# Tuning the strain normal to the plane of HfO2 (P4_2/nmc) through the biaxial strain in the (100) plane

Calculations with r2SCAN in the unnamed code are used to find the biaxial strain in the (100) plane at which the strain normal to the plane of HfO2 (P4_2/nmc) comes to -1.3 %, within 0.2 %. The available runs cover -2.4, -1.2, +1.2 and +2.4 % and nothing in between.

The first run, at +2.4 %, gives -1.9 %.

The value so far is too low. Since a crystal that is stretched in a plane usually gets thinner across it, the next setting to try is +1.2 %, which gives -0.9 %. Between +1.2 % and +2.4 %, neighbours among the available settings, the results bracket the target of -1.3 % without either landing inside the tolerance. +1.2 % comes closest, at -0.9 %. Linear interpolation places the target at about +1.7 %.